**A crystal with a given formation energy among crystals that contain niobium**

Which of 10 crystals that contain niobium has a formation energy of −0.634 eV/atom, within 0.100 eV/atom? The formation energy is calculated with PBE in Quantum ESPRESSO, one candidate at a time. Earlier calculations give the mean nearest-neighbour distance of each candidate:

```
candidate    structure  mean nearest-neighbour distance (Å)
HfTi2NbN4         Pmm2                               2.1474
NbSi2BiO8        I-4m2                               1.7488
ZrNb5N6           Cmmm                               2.1975
CsNbO3             R3m                               2.0750
Ta2Nb2WMoN6        P-6                               2.0754
HfNbO4          P4/mmm                               2.1778
Nb3Au            Pm-3n                               2.6935
Ta3Nb2VN6          P-6                               2.0742
Sr2NbGaO6        Fm-3m                               2.1542
NbW2Mo            Imm2                               2.7588
```

Among crystals that contain niobium, a larger mean nearest-neighbour distance mostly goes with a higher formation energy, as earlier results show. The search uses this to pick candidates. First comes Ta3Nb2VN6, whose formation energy is −1.125 eV/atom. Too low, so we move to a larger mean nearest-neighbour distance. For ZrNb5N6, with 2.1975 Å, the result is −1.119 eV/atom. The value falls short of the target. A crystal with a larger mean nearest-neighbour distance is next, Nb3Au with 2.6935 Å, and it gives −0.109 eV/atom. Outcome of the search: no crystal found. The guiding rule, applied to the data collected, narrows the mean nearest-neighbour distance of the wanted crystal to the range from 2.1975 Å to 2.6935 Å. No candidate left untried has a mean nearest-neighbour distance inside it. Closest so far: ZrNb5N6, at −1.119 eV/atom.